## Biaxial strain in the (0001) plane required for a target mean nearest-neighbour distance in Fe3Co2Ni (P-3m1)

The biaxial strain in the (0001) plane at which the mean nearest-neighbour distance of Fe3Co2Ni (P-3m1) reaches 2.4248 Å, within 0.0010 Å, is sought by calculations with PET-OMat-S in UPET. The available settings are limited to 0, +0.75, +1.5 and +2.25 %.

The first run, at +1.5 %, gives 2.4350 Å.

The value exceeds the target. Since the direction is not known from a single run, a second run is made at +2.25 %, giving 2.4255 Å.

The target of 2.4248 Å is thereby met within the tolerance. No further runs are needed.